I looked for a crystal among 11 crystals that contain aluminium with a refractive index of 2.18 within 0.05, calculating one candidate at a time with PBE in Quantum ESPRESSO 7.5.

For each candidate, the minimum direct gap is known from previous calculations:

```
candidate    structure  minimum direct gap (eV)
AlInP2             R3m                      1.4
Al2B3As5            C2                      1.6
LuAlO3             R3c                      5.2
AlP        zinc blende                      3.1
LaAlO3          I4/mcm                      3.7
YAl2InN4         P-42m                      1.8
LiAlC         P6_3/mmc                      1.8
AlInO3        P6_3/mmc                      2.5
ScAl5N6            R32                      2.8
ScAl5N6             R3                      3.8
AlInO3             R3c                      2.3
```

The choice of candidates rests on earlier results for crystals that contain aluminium: those with a larger minimum direct gap mostly have a lower refractive index.

I started with LuAlO3. Its refractive index comes out as 1.97.

The value is too low, so a smaller minimum direct gap is needed. LaAlO3, at 3.7 eV, gives 2.17.

The target is met by LaAlO3, with 2.17, after two runs in total.